One at a time, 12 crystals of space group Pm are calculated with rev-vdW-DF2 in Quantum ESPRESSO 7.5 until one has a band gap of 0.653 eV, within 0.030 eV.

The mean atomic mass of each candidate is already known and is listed below.

```
candidate     mean atomic mass (u)
CdSnTeSe                     109.4
Mo4Te5SeS2                    97.1
AlB5N6                        13.8
PtSnSe2S2                     89.3
WMo3Te2S6                     76.6
WMo3Te4Se4                   108.2
Mo4Te2Se3S3                   81.0
Sn8Te2Se3S3                   96.1
Re3WTe7S                     139.0
Ge4Te3Se                      94.0
ReMo3TeSe2S5                  76.7
Ta2W2Te7Se                   141.8
```

Among crystals of space group Pm, a higher mean atomic mass has mostly gone with a smaller band gap in earlier results. The search uses this as a guide, within crystals of space group Pm. Starting with Ta2W2Te7Se, the result is 0.000 eV. The result falls short. Choosing a lower mean atomic mass leads to WMo3Te4Se4 (108.2 u), which gives 0.605 eV. That is too low, so next comes a crystal with a lower mean atomic mass: Mo4Te5SeS2, at 97.1 u. It gives 0.509 eV. Against the rule of thumb, Mo4Te5SeS2 ends up further from the target. Clearly mean atomic mass is not the only factor. The search goes on. Since the value is too low, PtSnSe2S2 is chosen for its lower mean atomic mass of 89.3 u. Its result is 0.372 eV. This breaks the rule of thumb, as PtSnSe2S2 lies further from the target. Mean atomic mass is not everything, so the search carries on. Since the value is too low, WMo3Te2S6 is chosen for its lower mean atomic mass of 76.6 u. Its result is 0.745 eV. On a linear estimate the target needs a mean atomic mass of about 79.7 u. Among the remaining candidates, Mo4Te2Se3S3 is closest at 81.0 u. Its result is 0.648 eV. This crystal is the one sought. The search is complete after six runs.